## A target heat capacity at 300 K and where to find it among crystals of space group Pm-3m

The goal is a heat capacity at 300 K of 24.78 J/(K·mol of atoms), within 0.10 J/(K·mol of atoms), found among 12 crystals of space group Pm-3m. The heat capacity at 300 K of each candidate is calculated in turn with PBEsol in VASP 6.6.1. Here is the mean nearest-neighbour distance of each candidate, from earlier calculations.

```json
[
  {"candidate": "ScRh3B", "mean nearest-neighbour distance (Å)": 2.20},
  {"candidate": "LaSc3P4", "mean nearest-neighbour distance (Å)": 2.74},
  {"candidate": "BaSr3O4", "mean nearest-neighbour distance (Å)": 2.62},
  {"candidate": "Li8TeS3", "mean nearest-neighbour distance (Å)": 2.52},
  {"candidate": "LiAg3Br4", "mean nearest-neighbour distance (Å)": 2.82},
  {"candidate": "Sr3BiN", "mean nearest-neighbour distance (Å)": 2.80},
  {"candidate": "Sr4Te3Se", "mean nearest-neighbour distance (Å)": 3.26},
  {"candidate": "La3AlN", "mean nearest-neighbour distance (Å)": 2.72},
  {"candidate": "Ti3InN4", "mean nearest-neighbour distance (Å)": 2.17},
  {"candidate": "Y4As3P", "mean nearest-neighbour distance (Å)": 2.86},
  {"candidate": "Sr4TeSe3", "mean nearest-neighbour distance (Å)": 3.16},
  {"candidate": "Li8Te3S", "mean nearest-neighbour distance (Å)": 2.61}
]
```

Earlier results for crystals of space group Pm-3m show that those with a larger mean nearest-neighbour distance mostly have a higher heat capacity at 300 K. We use this to choose the next candidate.

First up is ScRh3B, with a heat capacity at 300 K of 21.86 J/(K·mol of atoms). That is below the target. A crystal with a larger mean nearest-neighbour distance should help, so Sr3BiN (2.80 Å) is next, giving 24.04 J/(K·mol of atoms). The value falls short, so we pick Y4As3P, with a larger mean nearest-neighbour distance of 2.86 Å. Its result is 23.80 J/(K·mol of atoms). Y4As3P went the wrong way, which shows that the mean nearest-neighbour distance alone does not settle it. Since the result is too low, we turn to Sr4TeSe3, which has a larger mean nearest-neighbour distance (3.16 Å). It gives 24.83 J/(K·mol of atoms). Found it after four runs. The search ends.